Matching a set elastic constant C33: survey of crystals of space group P-6m2 that contain germanium

This memo sets out a search among 9 crystals of space group P-6m2 that contain germanium for an elastic constant C33 of 166.5 GPa within 9.0 GPa, calculating one candidate at a time with PET-OMat-S in UPET.

For each candidate, the volume per atom from previous calculations is tabulated below.

```
candidate   volume per atom (Å³)
ZrVCo6Ge5                   13.1
CdNi2Ag2Ge                  15.4
Co2Pt2SiGe                  13.5
ZrCo6Ge5Sn                  13.8
Ti2VCo2Ge                   13.6
SiGe                        22.0
Ti2SiGe                     17.6
CdNi2Cu2Ge                  13.4
CdNi2Au2Ge                  15.5
```

Past results for crystals of space group P-6m2 that contain germanium suggest that a larger volume per atom mostly means a lower elastic constant C33, and this is used to guide the search.

The first calculation, for Co2Pt2SiGe, yields 279.5 GPa.

The value exceeds the target. We therefore moved to Ti2SiGe, whose volume per atom is larger at 17.6 Å³, and obtained 182.7 GPa.

Being too high, this points towards a larger volume per atom. The candidate SiGe, with a volume per atom of 22.0 Å³, gives 167.5 GPa.

This crystal meets the requirement, and no further candidates need checking.